Calculations with LDA in VASP are used to find the biaxial strain in the (010) plane at which the band gap of Hf2SnPbO6 (Amm2) comes to 2.263 eV, allowing a deviation of 0.006 eV. Calculations can be performed only at the following settings: -1, 0, +1 and +2 %.

At 0 %, the starting point, the result is 2.216 eV. The result lies below the target. To establish which way to move, a second run is made at −1 %, yielding 2.188 eV.

According to a straight line through the last two points, the target lies at about +1.7 %. Of the available settings, +2 % is nearest. It yields 2.277 eV. The target lies between the results at 0 % and +2 %, so the next run is at +1 %, between the two. It gives 2.245 eV. Between the adjacent settings +1 % and +2 % the result passes the target of 2.263 eV, yet neither falls within the tolerance. Interpolating linearly gives about +1.6 % as the point where the target would be reached. Of the two, +2 % comes closest, at 2.277 eV.